I look for the pressure that gives MgCl2 (R-3m) a maximum zone-centre phonon frequency without LO shift of 368.6 cm⁻¹, within 0.4 cm⁻¹. Method: BLYP+D3(BJ), run in SIESTA 5.4.2. I can only run the calculation at 0, 1, 2 and 4 GPa.

At 0 GPa the result is 361.4 cm⁻¹. I started at one end of the available settings and the value was too low. Every remaining setting lies on one side. With 1 GPa the value is 368.8 cm⁻¹. That meets the target of 368.6 cm⁻¹, and I end the search. Between the runs, the exact target of 368.6 cm⁻¹ would lie at about 0.97 GPa.